# The lattice parameter c of AlCu2Ag (P3m1) as a function of pressure

We look for the pressure that brings the lattice parameter c of AlCu2Ag (P3m1) to 10.342 Å, to within 0.010 Å, calculating with PBEsol in VASP. Calculations were possible only at 0, 2.5, 5 and 7.5 GPa.

Our first run is at 0 GPa, and it comes out at 10.469 Å. The value so far is too high. Since pressure usually shortens the lattice parameters, the next setting should lie on the side that corrects this, so we try 2.5 GPa, which gives 10.398 Å. A straight line through the last two runs reaches the target at about 4.5 GPa. The nearest available setting is 5 GPa, which gives 10.337 Å. That is close enough to the target of 10.342 Å, and the search stops after three runs.